At which biaxial strain in the (0001) plane does the mean nearest-neighbour distance of Al2GaInO6 (R3) reach 1.950 Å? A deviation of 0.002 Å is allowed. The runs use PBE in VASP 6.6.1. The settings at which a calculation may be performed are restricted to -1, 0, +1 and +2 %.

A first calculation at 0 % gives 1.939 Å. So far the result was too low. It is known that stretching a crystal usually moves its atoms apart. That pointed to +1 % as the next setting. The run gave 1.949 Å. The target is 1.950 Å, and this is within the tolerance. We stop here.